Finding the biaxial strain in the (001) plane that gives MnCoTe2 (Pmma) a chosen net spin moment per atom

At which biaxial strain in the (001) plane does the net spin moment per atom of MnCoTe2 (Pmma) come to 0.522 μB? The tolerance is 0.004 μB. To answer this, I ran PBEsol calculations in VASP. We were limited to runs at -3, -2, -1 and 0 %.

The first calculation is at 0 %. The result is 0.607 μB. A value above the target at the end of the range leaves only one direction open. The run with -1 % comes next and gives 0.578 μB. Following a straight line through the last two points, the target lies near -2.9 %. The next run is therefore at -3 %. It gives 0.524 μB. This value is close enough to 0.522 μB. No further runs are needed.